The task is to find which of 10 crystals of space group Cmm2 has a density of 6.4 g/cm³, within 0.3 g/cm³. The density is computed with PET-MAD-S 1.6 in UPET 0.3.1, one candidate at a time.

We already have the mean atomic mass for all candidates, as listed here.

| candidate | mean atomic mass (u) |
|---|---|
| W2S3O3 | 63.98 |
| NbWMo2 | 117.16 |
| Al3In5N8 | 47.94 |
| VCu3Se2S2 | 57.96 |
| Nb2WMo | 116.40 |
| ZnCd3Te2Se2 | 101.97 |
| Nb2MoO8 | 37.25 |
| V2MoO8 | 29.62 |
| Ta2MoO8 | 53.26 |
| TaCu3As2I2 | 96.90 |

For crystals of space group Cmm2, previous results indicate that the density mostly rises with the mean atomic mass: a higher mean atomic mass tends to mean a higher density. The choice of candidate follows this trend.

We start with VCu3Se2S2. It gives 4.6 g/cm³. That is below the target, so the next candidate should have a higher mean atomic mass: W2S3O3, whose mean atomic mass is 63.98 u. It gives 4.3 g/cm³. With W2S3O3, the value moved further from the target, which the rule of thumb did not predict. Mean atomic mass alone is not enough, so we keep searching. To bring the value up toward the target, we try a higher mean atomic mass. TaCu3As2I2, at 96.90 u, gives 6.3 g/cm³. This crystal falls within the tolerance of the target, so the search ends with it.